The question is which strain along [111] under uniaxial stress brings the minimum direct gap of Si (diamond) to 3.09 eV, within 0.02 eV. Calculations with G0W0@LDA in ABINIT 10.8.3 answer it. Geometry relaxation was done separately, with r2SCAN. Runs are available only at -3, -2, -1 and 0 %.

At 0 % the result is 3.20 eV. Run one sat at the edge of the available settings and came out too high. With one side left to search, −2 % is next. Result: 2.98 eV. The last two runs, joined by a straight line, put the target near −1.0 %. The run at −1 %, the closest setting available, gives 3.09 eV. The result lies within tolerance. Total: three runs.